The question addressed is which strain along [100] under uniaxial stress brings the uniaxial stress of Cd2Ge2AsP3 (C2) to 0.686 GPa, within 0.200 GPa. Answers are obtained from r2SCAN+rVV10 calculations carried out in the unnamed plane-wave code. Calculations are available only at the following settings: -2, -1, +1 and +2 %.

A first calculation is made at −2 % and returns −1.499 GPa.

So far the value is too low. It is known that more stretching needs more tensile stress. The search therefore moves to −1 %, and the result is −0.762 GPa.

A linear estimate from the two latest runs gives approximately +1.0 %. The nearest available setting is +1 %, where the result is 0.780 GPa.

This agrees with the target of 0.686 GPa within the tolerance, and the search ends after three runs.